Sn (diamond): shear strain ε_xy required for a target energy above the undeformed crystal

The shear strain ε_xy is sought at which Sn (diamond) has an energy above the undeformed crystal of 1.0 meV/atom, within 0.2 meV/atom, using calculations with LDA in the unnamed code. Runs could be performed at +0.29, +0.57, +0.86, +1.14, +1.43, +1.71 and +2 % and at no other settings.

Starting at +1.71 %, the result is 3.6 meV/atom.

Since the energy rises as the crystal is deformed further and the present value is too high, +1.14 % is the natural next setting. It yields 1.6 meV/atom.

The target lies further on, and the run at +0.86 % yields 0.9 meV/atom.

With this value inside the tolerance, no further runs are needed.